The target is a lattice parameter c of 11.716 Å for GaIn3Te3Se (Immm), to within 0.030 Å. The setting varied is share of In replaced by Al, and each run uses r2SCAN in VASP 6.6.1. Calculations are available only at the following settings: 0, 33.3, 66.7 and 100 %.

A first calculation at 33.3 % returns 11.820 Å.

Too high, and with only one point the trend is unknown. A run at 100 % gives 11.444 Å.

The last two runs, joined by a straight line, point to roughly 52 %. 66.7 % is the closest setting available and yields 11.704 Å.

Here the result is close enough to 11.716 Å to fall within the tolerance, which ends the search.